At what pressure is the lattice parameter a of ZrTiO4 (R-3m) equal to 3.50 Å, within 0.01 Å? We answer with PBEsol runs in VASP. The search is restricted to 0, 5, 10 and 20 GPa, since no other settings can be run.

We begin at 0 GPa and obtain 3.52 Å.

So far the result is too high, and pressure usually shortens the lattice parameters. This points to 5 GPa, which gives 3.50 Å. This is within the tolerance, and the search stops here, after two runs.